# Choice of strain along [001] under uniaxial stress for a target minimum optical phonon frequency in SrAl4 (I4/mmm)

For SrAl4 (I4/mmm), the minimum optical phonon frequency is to be brought to 98.5 cm⁻¹, within 1.0 cm⁻¹, by choice of strain along [001] under uniaxial stress. Each run is a calculation with PET-MAD-S 1.6 in UPET. Runs can be carried out at -3, -1.5, 0, +1.5 and +3 % and at no other setting.

At +3 %, the first run yields 103.0 cm⁻¹.

The first run lies at a limit of the range, and its result is too high. Only one direction is left. The run at +1.5 % gives 98.9 cm⁻¹. The tolerance is met, so no further run is needed.